The band gap of crystals of space group P3m1 and a search for a chosen value

This search asks which of 10 crystals of space group P3m1 reaches a band gap of 0.46 eV, within 0.04 eV. We use LDA in FLEUR MaX-R8.1 and calculate one candidate at a time. Before these calculations, the structures had been relaxed with another method, PBEsol. We do not need to calculate the mean atomic mass, because it is already known for all candidates, and the table lists it.

```
candidate   mean atomic mass (u)
SiGe2                      57.78
MnCoRu2Ge2                 76.88
ZrGeC2                     46.97
B2AsP                      31.88
MgNiCu                     48.85
Ga2InN3                    49.38
CuAgPdSb                   99.90
ZrMoCN                     53.30
InAgAuSb                  135.35
Al2InN3                    35.13
```

Our choice was guided by earlier results for crystals of space group P3m1, which show that those with a higher mean atomic mass mostly have a smaller band gap. We start with ZrMoCN. Its band gap is 0.00 eV. Since we are below the target, we look for a lower mean atomic mass. For B2AsP it is 31.88 u, and the result is 0.95 eV. A linear estimate from the last two results points to a mean atomic mass of roughly 42.93 u. Among the crystals not yet calculated, ZrGeC2 is nearest at 46.97 u, and we obtain 1.12 eV. Against the rule of thumb, ZrGeC2 takes us further from the target. The mean atomic mass is clearly not the whole story, but the search goes on. We need to bring the value down, so the next crystal should have a higher mean atomic mass. We pick Ga2InN3 (49.38 u) and get 0.48 eV. This crystal is therefore the one we set out to find, with 0.46 eV as the target, and no further candidates needed checking.